ZnAlSbTe (R3m): the share of Zn replaced by Mg is sought at which the volume per atom equals 29.5 Å³ within 0.1 Å³. Runs use PBEsol in VASP 6.6.1. The available settings are limited to 0, 33.3, 66.7 and 100 %.

Starting at 0 %, the calculation gives 28.7 Å³. The first run used the setting at one end of the range, and its value came out too low. That leaves only the settings on one side, so 33.3 % is tried next. It gives 29.5 Å³. This is within tolerance. The search ends.